Using PET-OMat-S in UPET 0.3.1, runs on ZrSiO4 (I4_1/amd) are made at several values of biaxial strain in the (001) plane until the in-plane stress comes to 2.19 GPa, within 0.50 GPa. Only the settings -1.5, -0.75, +0.75 and +1.5 % were available for the calculations.

At -0.75 %, the result was -2.66 GPa.

The present result is too low, and because more stretching needs more tensile stress, the appropriate side of the range is clear. The next run, at +1.5 %, returned 4.62 GPa.

The last two results, joined by a straight line, indicate roughly +0.75 %. At +0.75 %, the closest setting, the result was 2.43 GPa.

The target is thus met within the tolerance, and the search concludes.